The volume per atom of NiF2 (rutile) is to be brought to 11.178 Å³, within 0.030 Å³. The required biaxial strain in the (001) plane is found by runs with PBEsol, done in GPAW. Calculations can be carried out at -2.4, -1.2, 0, +1.2 and +2.4 %, and at no other settings.

A first run at 0 % gives 10.905 Å³. The present value is too low. The side to search is set by a known relation: stretching a crystal usually gives it more volume. Accordingly +1.2 % is used. It yields 11.045 Å³. By a linear estimate, about +2.3 % is needed. This is rounded to +2.4 %. There, 11.186 Å³ is obtained. The result is close enough to 11.178 Å³, and the search is complete.

For reference, the runs are tabulated below in the sequence in which they were performed.

<table>
<tr><th>strain (%)</th><th>volume per atom (Å³)</th></tr>
<tr><td>0</td><td>10.905</td></tr>
<tr><td>1.2</td><td>11.045</td></tr>
<tr><td>2.4</td><td>11.186</td></tr>
</table>